To identify which of 11 crystals of space group R3c reaches a formation energy of -2.289 eV/atom within 0.070 eV/atom, the formation energy is calculated candidate by candidate with PBE as implemented in Quantum ESPRESSO 7.5.

The following table gives the mean atomic mass of every candidate, which is known in advance.

```json
[
  {"candidate": "LiNbO3", "mean atomic mass (u)": 29.6},
  {"candidate": "AlInS3", "mean atomic mass (u)": 47.6},
  {"candidate": "ScFeO3", "mean atomic mass (u)": 29.8},
  {"candidate": "TiVO3", "mean atomic mass (u)": 29.4},
  {"candidate": "NaNbO3", "mean atomic mass (u)": 32.8},
  {"candidate": "TiFeO3", "mean atomic mass (u)": 30.3},
  {"candidate": "TiCrSe3", "mean atomic mass (u)": 67.4},
  {"candidate": "TiCrO3", "mean atomic mass (u)": 29.6},
  {"candidate": "ZnSnO3", "mean atomic mass (u)": 46.4},
  {"candidate": "NiBiO3", "mean atomic mass (u)": 63.1},
  {"candidate": "TiCrS3", "mean atomic mass (u)": 39.2}
]
```

In earlier results for crystals of space group R3c, crystals with a higher mean atomic mass were mostly found to have a higher formation energy, and this was taken into account in choosing the next candidate. The first crystal examined is TiFeO3, and its formation energy is -2.187 eV/atom. The result lies above the target. Accordingly, TiVO3, whose mean atomic mass of 29.4 u is lower, is calculated next and gives -2.626 eV/atom. The value is too low, and ScFeO3, having a higher mean atomic mass of 29.8 u, is therefore examined. It gives -2.315 eV/atom. This crystal is therefore the one that was sought, and the search was concluded after three runs.